For CsGeI2Br (Pmmm), the pressure was varied to bring the band gap to 1.543 eV, within 0.010 eV. Each run was a PW91 calculation in VASP 6.6.1. Because runs were possible at 0, 0.5, 1 and 2 GPa only, the search was restricted to this set of settings.

At 0 GPa, the first calculation gave 1.605 eV.

The value from the first run was too high, and that run had been made at one end of the range of settings. This left only settings on one side, and of these 0.5 GPa was run next, giving 1.550 eV. As this was close enough to 1.543 eV, the search was finished.